The task was to find the share of Hf replaced by Zr at which the density of HfS2 (CdI2 type) reached 4.295 g/cm³, within 0.100 g/cm³. This was answered with calculations using r2SCAN+D3(BJ) in the unnamed plane-wave code. Calculations were possible only at 0, 25, 50, 75 and 100 %, so the search was restricted to these settings.

Starting at 100 %, the calculation returned 3.782 g/cm³. The first result, obtained at the end of the available range, was too low. Only one direction was left to search, and 50 % was tried next. It gave 4.885 g/cm³. Drawing a straight line through the last two results gave about 77 % for the target. The run at 75 %, the nearest possible setting, gave 4.331 g/cm³. With this result inside the tolerance, the search was complete after three runs.